The search covers 10 films with (11-20) faces, and ends when a candidate with a surface energy of 1.052 J/m², within 0.050 J/m², is found. Each MACE-MPA-0 calculation is done in MACE. Previously calculated values of the mean nearest-neighbour distance are as follows for each candidate.

```
candidate          crystal structure    film  mean nearest-neighbour distance (Å)
Ce2AsP(11-20)                   R-3m   4.1 Å                                 2.78
Mn2Co2SiGe(11-20)              P-6m2   7.9 Å                                 2.40
NbSi2C3(11-20)                  P3m1   4.7 Å                                 1.88
ScAlN2(11-20)                   R-3m   6.0 Å                                 1.96
TiSiC2(11-20)                   P3m1   6.4 Å                                 1.88
YAl2InN4(11-20)                 P3m1   5.1 Å                                 1.93
Sc2O3(11-20)                     R-3  10.7 Å                                 2.04
RbYS2(11-20)                    R-3m   6.1 Å                                 2.82
AlCuTe2(11-20)                  P3m1   4.2 Å                                 2.56
InAlN2(11-20)                   P3m1   6.6 Å                                 1.92
```

In earlier results for films with (11-20) faces, those with a larger mean nearest-neighbour distance have mostly had a lower surface energy. This trend, which holds for films with (11-20) faces, is used to guide the choice.

The first calculation, for TiSiC2(11-20), gives a surface energy of 1.852 J/m².

This is too high, so a crystal with a larger mean nearest-neighbour distance is tried next: Mn2Co2SiGe(11-20), whose mean nearest-neighbour distance is 2.40 Å. It gives 1.776 J/m².

Since this lies above the target, the next candidate is RbYS2(11-20), with a larger mean nearest-neighbour distance of 2.82 Å. It gives 0.673 J/m².

Drawing a straight line through the two latest results gives a mean nearest-neighbour distance of about 2.68 Å. Ce2AsP(11-20), with 2.78 Å, is the nearest of those remaining and gives 1.070 J/m².

That matches the target of 1.052 J/m², and the search stops after four runs.